This section reports on a search among 12 crystals that contain titanium for one with a formation energy of −0.755 eV/atom, with a tolerance of 0.040 eV/atom. Each candidate is calculated in turn with PBE+D3(BJ) in VASP. The mean nearest-neighbour distance of each candidate is known from earlier calculations and is listed below.

```json
[
  {"candidate": "TiVW2S8 (Pmm2)", "mean nearest-neighbour distance (Å)": 2.3802},
  {"candidate": "Ti3TaSe8 (P-3m1)", "mean nearest-neighbour distance (Å)": 2.5539},
  {"candidate": "Ti3W2MoSe12 (P-62m)", "mean nearest-neighbour distance (Å)": 2.5421},
  {"candidate": "Hf4TiSe10 (C2/m)", "mean nearest-neighbour distance (Å)": 2.6279},
  {"candidate": "ZrTiCl8 (P2)", "mean nearest-neighbour distance (Å)": 2.3260},
  {"candidate": "TiPtSe2S2 (C2/m)", "mean nearest-neighbour distance (Å)": 2.4541},
  {"candidate": "TiWMoS6 (Cm)", "mean nearest-neighbour distance (Å)": 2.3908},
  {"candidate": "Hf2TiSe2S4 (P-3m1)", "mean nearest-neighbour distance (Å)": 2.5263},
  {"candidate": "TiPtSe4 (C2/m)", "mean nearest-neighbour distance (Å)": 2.5427},
  {"candidate": "TiSnTe4 (P2/m)", "mean nearest-neighbour distance (Å)": 2.7931},
  {"candidate": "ZrTiBr2N2 (Pmm2)", "mean nearest-neighbour distance (Å)": 2.2599},
  {"candidate": "Hf3TiS8 (P-3m1)", "mean nearest-neighbour distance (Å)": 2.4795}
]
```

The choice among the candidates draws on earlier results for crystals that contain titanium, in which those with a larger mean nearest-neighbour distance mostly also have a higher formation energy.

The first candidate is TiPtSe4, whose formation energy comes out as −0.651 eV/atom. Because the result is too high, a candidate with a smaller mean nearest-neighbour distance followed, namely Hf2TiSe2S4 with 2.5263 Å. The calculated value is −1.450 eV/atom. Because the result is too low, a candidate with a larger mean nearest-neighbour distance followed, namely Ti3W2MoSe12 with 2.5421 Å. The calculated value is −0.781 eV/atom. This crystal meets the requirement, and the search is accordingly closed.